Search over biaxial strain in the (0001) plane for the density of GaInSe2 (R3m)

Looking for the biaxial strain in the (0001) plane that gives GaInSe2 (R3m) a density of 5.51 g/cm³ (within 0.01 g/cm³). Using PBE+D3(BJ) in GPAW 26.7.0. We can compute at -2.4, -1.6, -0.8 and 0 % and at no other settings.

Initial setting -0.8 %. Got 5.40 g/cm³.

So far the value is too low. We know that stretching a crystal usually lowers its density. That points to -2.4 %, which gives 5.52 g/cm³.

This meets the target of 5.51 g/cm³. Done after two runs.

Interpolating between runs, exactly 5.51 g/cm³ would come at about -2.267 %.